## Search for a specific band gap among crystals of space group Pmn2_1 that contain sulfur

Among 10 crystals of space group Pmn2_1 that contain sulfur, I looked for one with a band gap of 0.797 eV (within 0.040 eV), calculating candidates one by one with LDA in GPAW. These values refer to structures relaxed beforehand with PBE+D3(BJ). The candidates and their known mean atomic masses are as follows.

| candidate | mean atomic mass (u) |
|---|---|
| CuSbS2 | 62 |
| Sb2SeSI2 | 101 |
| WMoTeS3 | 84 |
| Mo2SeS3 | 61 |
| Sb4Se5S | 91 |
| BiSbS2I2 | 108 |
| W2SeS3 | 90 |
| W2Se3S | 106 |
| Bi2S2BrCl | 100 |
| Sb4Se3S3 | 82 |

Among crystals of space group Pmn2_1 that contain sulfur, a higher mean atomic mass has generally gone together with a larger band gap in earlier results. The selection here is guided accordingly. Starting with CuSbS2, the result is 0.000 eV. Since the result is below the target, I chose a crystal with a higher mean atomic mass, namely W2SeS3 (90 u), which gave 0.810 eV. This crystal is accordingly the one that was being looked for, and no further candidates need to be examined.